Matching a target maximum zone-centre phonon frequency without LO shift within crystals of space group R-3m

Among 14 crystals of space group R-3m, I look for one whose maximum zone-centre phonon frequency without LO shift is 305.37 cm⁻¹ within 20.00 cm⁻¹. Each candidate gets its own SevenNet-l3i5 calculation in SevenNet 0.13.0.

Below, each candidate is listed with its mean atomic mass, which I already have.

| candidate | mean atomic mass (u) |
|---|---|
| ErYAg6 | 112.9 |
| CoIrSi2Ge2 | 75.4 |
| ScZn2AuPd4 | 99.8 |
| YAgO2 | 57.2 |
| ScAgF4 | 38.1 |
| ZrW3C4 | 86.3 |
| Cs4NbGaBr12 | 91.8 |
| NaTaAs2 | 88.4 |
| Cd2AuPtGe2 | 127.0 |
| CoNi6Pt | 75.8 |
| MgZn4O5 | 36.6 |
| ZnSiN2 | 30.4 |
| Ge2TeS3 | 61.5 |
| BeAu4O6 | 81.2 |

In earlier results for crystals of space group R-3m, the maximum zone-centre phonon frequency without LO shift mostly went down when the mean atomic mass went up. This guides the search.

First I calculate YAgO2 and get 568.70 cm⁻¹. Above the target. A crystal with a higher mean atomic mass comes next, ScZn2AuPd4 with 99.8 u, giving 213.85 cm⁻¹. Linear estimate from the last two runs: a mean atomic mass of about 88.8 u. Of those left, NaTaAs2 (88.4 u) is nearest and gives 213.05 cm⁻¹. The rule of thumb fails for NaTaAs2: its result is further from the target. So the mean atomic mass does not settle it, and I keep searching. To bring the value up, we choose a lower mean atomic mass. CoIrSi2Ge2 has 75.4 u and gives 317.03 cm⁻¹. The result lies within the tolerance, so this crystal is the one sought.